# Finding the biaxial strain in the (0001) plane that gives Zn6Te3SeS2 (P31m) a chosen in-plane stress

The task is to find the biaxial strain in the (0001) plane at which Zn6Te3SeS2 (P31m) has an in-plane stress of -1.74 GPa, within 0.20 GPa. Calculations with PET-OMat-S, run in UPET, provide the answer. The available runs cover -1.6, -0.8, +0.8 and +1.6 % and nothing in between.

We start at +1.6 % and obtain 1.62 GPa. The value so far is too high. Since more stretching needs more tensile stress, the next setting to try is +0.8 %, which gives 0.85 GPa. A straight line through the last two runs reaches the target at about -1.89 %. The nearest available setting is -1.6 %, which gives -1.81 GPa. With the target reached within the tolerance, no further runs are needed. In total the search took three runs.